Which biaxial strain in the (0001) plane gives ZrSiC2 (R3m) a band gap of 1.072 eV, to within 0.010 eV? This is determined by calculations with LDA (VWN) in FLEUR. Structure relaxation was done separately, with PBEsol, before these calculations. No settings other than 0, +1.2, +2.4 and +3.6 % can be run.

A first calculation at +2.4 % yields 1.046 eV. Too low. To find the direction, a second run follows at +1.2 %, giving 0.984 eV. Since the last step increased the distance to the target, the search turns to +3.6 %. The result is 1.111 eV. The search ends without a match. Interpolating linearly between +2.4 % and +3.6 % puts 1.072 eV near +2.9 %, but no available setting lies there. +2.4 % comes closest, at 1.046 eV.